Screening crystals that contain phosphorus for a target transverse speed of sound

Which of 15 crystals that contain phosphorus has a transverse speed of sound of 5.40 km/s, to within 0.10 km/s? Each candidate is calculated in turn with PET-OMAD-S in UPET 0.3.1. The candidates and their mean nearest-neighbour distance, taken from earlier calculations, are shown below.

| candidate | mean nearest-neighbour distance (Å) |
|---|---|
| ZnSnP2 (I-42d) | 2.40 |
| In5Sb2P3 (Imm2) | 2.60 |
| Sr2CaMgCu4P4 (C2/m) | 2.52 |
| Ag6AsPTe8 (Pm) | 2.62 |
| InP (P4_2/mnm) | 2.53 |
| In4SbAsP2 (P-42m) | 2.61 |
| GaPO4 (I-4) | 1.59 |
| Al2GaSb2P (Cm) | 2.46 |
| AlGaAsP (I2_12_12_1) | 2.39 |
| Al6PN5 (P31m) | 1.93 |
| In2PN (R3m) | 2.27 |
| B8P7N (P3m1) | 1.83 |
| Ga6As5P (P3m1) | 2.42 |
| Al2B3P4N (Cm) | 1.86 |
| GaInAsP (P-4m2) | 2.47 |

Candidates are picked using a trend seen in earlier results for crystals that contain phosphorus, where a larger mean nearest-neighbour distance mostly goes with a lower transverse speed of sound.

First, Sr2CaMgCu4P4 is calculated: 3.11 km/s. The value is below the target. The next candidate has a smaller mean nearest-neighbour distance: Al6PN5, at 1.93 Å, which gives 5.45 km/s. The search is complete after two runs, as this is the crystal sought.